To find the strain along [010] under uniaxial stress at which the volume per atom of FeP (Pnma) is 10.860 Å³, within 0.010 Å³, I ran a series of calculations with PBEsol in VASP 6.6.1. I should add that I can only run the calculations at -2, -1, 0, +1 and +2 % and at nothing in between.

I started at 0 % and got 10.964 Å³. Since the value was too high and stretching a crystal usually gives it more volume, the sensible next step was -2 %. It gave 10.856 Å³. Since this lies within the tolerance, the search was complete after two runs. Exactly 10.860 Å³ would lie at about -1.93 %, going by an interpolation between the runs.